The aim is to find, among 8 crystals of space group R3m, a crystal with an effective electron mass of 0.519 mₑ within 0.020 mₑ. Candidates are calculated one after another with PBE in GPAW. Earlier calculations give the minimum direct gap for every candidate, as shown in the table.

| candidate | minimum direct gap (eV) |
|---|---|
| Hf2NiPtSn2 | 1.10 |
| TiSiC2 | 1.39 |
| MgPbTeSe | 0.93 |
| SrCaTeS | 2.32 |
| HgPbTe2 | 0.50 |
| LiScS2 | 2.63 |
| Ti2Pt2SiGe | 1.19 |
| CoCuSeO | 0.58 |

Among crystals of space group R3m, a larger minimum direct gap mostly goes with a larger effective electron mass, according to earlier results. The search uses this to choose the next candidate. For Ti2Pt2SiGe, the first candidate, the calculated effective electron mass is 0.561 mₑ. Too high. A smaller minimum direct gap should help, so Hf2NiPtSn2 (1.10 eV) comes next and yields 0.773 mₑ. Contrary to the rule of thumb, Hf2NiPtSn2 took the value further from the target. The minimum direct gap is clearly not all that counts, and the search continues. To bring the value down, the search moves to a smaller minimum direct gap. With 0.58 eV, CoCuSeO is chosen, and it gives 0.509 mₑ. This is the crystal that was sought, and no further candidates need to be checked.